### Finding the biaxial strain in the (001) plane that gives MnFeNi6 (P4/mmm) a chosen volume per atom

We want the biaxial strain in the (001) plane at which MnFeNi6 (P4/mmm) has a volume per atom of 11.16 Å³, with a tolerance of 0.02 Å³. Each run is a PET-OMat-S calculation in UPET. For this question, the set of allowed settings is fixed: -3.6, -2.4, -1.2 and 0 %.

Starting at −3.6 %, the calculation gives 10.73 Å³.

The next run uses −1.2 % and gives 11.03 Å³. This choice follows from two facts: the value so far is too low, and stretching a crystal usually gives it more volume.

A linear estimate from the last two runs puts the target near −0.2 %. We use the closest available setting, 0 %. It gives 11.15 Å³.

The result meets the target of 11.16 Å³ within the tolerance. The search stops here.